Target Fermi velocity in crystals of space group P4/mmm that contain antimony

Among 10 crystals of space group P4/mmm that contain antimony, one with a Fermi velocity of 9.0 ×10⁵ m/s, within 0.2 ×10⁵ m/s, is sought. The Fermi velocity is obtained with PBE in VASP 6.6.1, one candidate per run. The table lists the mean nearest-neighbour distance of each candidate, taken from earlier calculations.

```
candidate,mean nearest-neighbour distance (Å)
MgCuSbBr,2.68
Cd2SbI,3.09
InPd2Sb,2.91
InSb,3.34
GeSb,2.93
InAu2Sb,3.06
InNi2Sb,2.78
SbBrO2,2.15
Li2MgSb,3.02
InCu2Sb,2.94
```

The choice is guided by earlier results for crystals of space group P4/mmm that contain antimony: a higher Fermi velocity is mostly found where the mean nearest-neighbour distance is larger. Starting with InPd2Sb, the result is 6.5 ×10⁵ m/s. Since the value is below the target, a crystal with a larger mean nearest-neighbour distance is chosen next. This is InAu2Sb (3.06 Å), which gives 8.9 ×10⁵ m/s. This crystal is the one that was looked for, and the search ends here.